Target: a volume per atom of 27.621 Å³ for AuSbTe2 (R3m), within 0.020 Å³. Setting varied: biaxial strain in the (0001) plane. Method: PET-MAD-S 1.6 in UPET 0.3.1. For this question, the choice is limited to -1.5, -1, -0.5 and 0 %, since those are the only settings at which runs are possible.

Starting at -1 %, we obtain 27.367 Å³. At this point the result is too low. It is known that stretching a crystal usually gives it more volume. Following that, the next run uses -0.5 %, and the value there is 27.487 Å³.

From a linear estimate through the last two points, the target should be reached at roughly +0.06 %. Running at the nearest setting, 0 %, gives 27.634 Å³. This falls inside the tolerance, so no further runs are needed. In total the search took three runs.